At which share of Cd replaced by Mg does the transverse speed of sound of CdS (zinc blende) come to 2.51 km/s, within 0.05 km/s? Calculations with PBEsol in VASP answer the question. Runs exist only at the following settings: 0, 25, 50, 75 and 100 %.

Starting at 50 %, the calculation gives 2.25 km/s. That is too low, and one run does not show which way to go, so a second run follows at 100 %. It gives 2.96 km/s.

A linear estimate from the last two runs puts the target near 68 %. We run at 75 %, the closest setting available, and obtain 2.53 km/s. This value falls within the tolerance of the target, so the search ends here after three runs.